Among 16 crystals of space group C2/m, one with an effective hole mass of 2.365 mₑ to within 0.080 mₑ is sought. Each candidate in turn is calculated with r2SCAN in VASP. Previous calculations provide the minimum direct gap for all candidates.

| candidate | minimum direct gap (eV) |
|---|---|
| Sc3Al2N5 | 1.83 |
| TaSN | 1.88 |
| Lu2Si2O7 | 5.28 |
| YScAlN3 | 1.55 |
| HfSi3S8 | 0.78 |
| YAlIn2N4 | 1.86 |
| ZrGe3O8 | 2.66 |
| Ca3V2O8 | 3.99 |
| SiGe3O8 | 3.11 |
| TiPt2SnS8 | 0.97 |
| MgSn2Pb3Te6 | 0.82 |
| Sr2SiCN4 | 1.97 |
| Mg2TiGeO6 | 2.84 |
| In2CoAg3O6 | 1.37 |
| LaYO3 | 4.62 |
| ScGaO3 | 4.63 |

Earlier results for crystals of space group C2/m show that those with a larger minimum direct gap mostly have a larger effective hole mass. This relation guides the choice among the candidates.

For TiPt2SnS8, the first candidate, the calculated effective hole mass is 0.824 mₑ. To raise the value, a crystal with a larger minimum direct gap is needed. Ca3V2O8, with 3.99 eV, gives 2.351 mₑ. This crystal is therefore the one sought, and the search ends.